Looking through films with (110) faces for the ionisation energy we are after

The search runs over 10 films with (110) faces. The target ionisation energy is 5.21 eV, within 0.09 eV. One candidate at a time gets a PBE calculation in GPAW 26.7.0. All structures had already been relaxed with PBEsol. The values here were calculated on those structures.

The table below lists the band gap for each candidate. These values come from earlier calculations.

| candidate | crystal structure | film | band gap (eV) |
|---|---|---|---|
| LiAgTe(110) | half-Heusler | 6.9 Å | 0.8 |
| GaN(110) | zinc blende | 11.3 Å | 1.7 |
| Na2PS3(110) | C2/m | 5.6 Å | 3.0 |
| HfSnS4(110) | Imma | 10.2 Å | 1.2 |
| In5Bi2Sb3(110) | – | 12 Å, Bi at the surface | 0.5 |
| BN(110) | – | 8 Å, B at the surface | 2.4 |
| PbS(110) | rock salt | 4.2 Å | 1.7 |
| ZnTe(110) | zinc blende | 6.4 Å | 1.6 |
| BeO(110) | P4_2/mnm | 8.2 Å | 5.9 |
| NbP(110) | I4_1md | 8.2 Å | 0.0 |

For films with (110) faces, a larger band gap mostly goes with a higher ionisation energy. That is what earlier results show. So it guides which candidate we pick.

The first candidate is LiAgTe(110). Its ionisation energy comes out at 4.30 eV. The value is below the target. Next comes a crystal with a larger band gap: BN(110), at 2.4 eV. Its result is 6.41 eV. Use the last two results for a linear estimate. It gives a band gap near 1.5 eV. The best match left is ZnTe(110), at 1.6 eV, which gives 5.16 eV. That result falls inside the tolerance. The search ends here with this crystal, after three runs.